Which crystal, of 12 crystals of space group Cm that contain sulfur, reaches a minimum direct gap of 1.8 eV, within 0.1 eV? Candidates are calculated singly with r2SCAN in GPAW. From earlier calculations, the volume per atom is known for every candidate:

```
candidate    volume per atom (Å³)
ZnCd3S4                      23.7
ZrSnSe2S2                    25.5
Mg3HgSe2S2                   25.3
ZnCd5Se5S                    27.1
Ge2BiSbS5                    24.9
Zr2Si2SO7                    12.4
ZnCd3Se2S2                   25.4
Tl3AsSe2S                    29.2
Sn2Sb2Te3S2                  31.7
Ge5Te4S                      26.4
Pb2TeS                       31.7
Zn4TeS3                      21.5
```

The choice is guided by earlier results for crystals of space group Cm that contain sulfur: where the volume per atom is larger, the minimum direct gap is mostly smaller. Zr2Si2SO7 comes first. Its minimum direct gap is 3.6 eV. Since the value is too high, ZnCd3S4 is tried next for its larger volume per atom of 23.7 Å³. It gives 1.7 eV. The result lies within the tolerance, so this is the crystal being sought.